Using Elk 10.4.9 and PBEsol, a series of runs was performed on Pt3Sn (Cu3Au type) to locate the pressure at which its Fermi velocity equals 3.00 ×10⁵ m/s within 0.01 ×10⁵ m/s. The crystal structures used here had previously been relaxed with PBE. Only the following settings can be computed: 0, 2, 4, 6 and 8 GPa.

The first run, at 6 GPa, gives 3.08 ×10⁵ m/s. As the value exceeds the target and the direction is not yet known, the next run is placed at 4 GPa. It gives 3.05 ×10⁵ m/s.

According to a straight line through the last two values, the target should be met at roughly 0.7 GPa. The run at 0 GPa, the nearest setting available, gives 2.99 ×10⁵ m/s. This agrees with the target of 3.00 ×10⁵ m/s within the tolerance, and the search ends after three runs.